## The electron affinity of sheets that contain nitrogen and a search for a set value

The task is to find which of 8 sheets that contain nitrogen has an electron affinity of 4.56 eV, to within 0.10 eV. We work through the candidates one by one. The calculations use LDA in CP2K 2026.2. We already have the mean nearest-neighbour distance for each candidate from earlier calculations. Here they are.

| candidate | form | mean nearest-neighbour distance (Å) |
|---|---|---|
| BN | 4 layers | 1.4374 |
| AlB3N4 | single layer | 1.4860 |
| B4PN3 | 2 layers | 1.5020 |
| AlN | single layer | 1.7786 |
| FeTe2C2N2 | single layer | 1.5144 |
| ZrBrN | 3 layers | 2.3183 |
| Al3BN4 | single layer | 1.6051 |
| Ga3P2N | single layer | 1.9668 |

Among sheets that contain nitrogen, a larger mean nearest-neighbour distance mostly goes with a larger electron affinity. This is known from earlier results. It guided my choice. Our first candidate is AlB3N4, with a calculated electron affinity of 1.44 eV. The value is too low, so the next crystal needs a larger mean nearest-neighbour distance. We try ZrBrN (2.3183 Å) and get 4.99 eV. That value is too high. We move to a smaller mean nearest-neighbour distance and take AlN, whose mean nearest-neighbour distance is 1.7786 Å. The result is 2.10 eV. This is too low. So we pick a crystal with a larger mean nearest-neighbour distance: Ga3P2N, with 1.9668 Å. It gives 3.93 eV. The search ends here without a match. From the results so far and the search rule, the wanted crystal should have a mean nearest-neighbour distance between 1.9668 Å and 2.3183 Å. None of the untried candidates has a mean nearest-neighbour distance in this range. The closest result was that of ZrBrN, with 4.99 eV.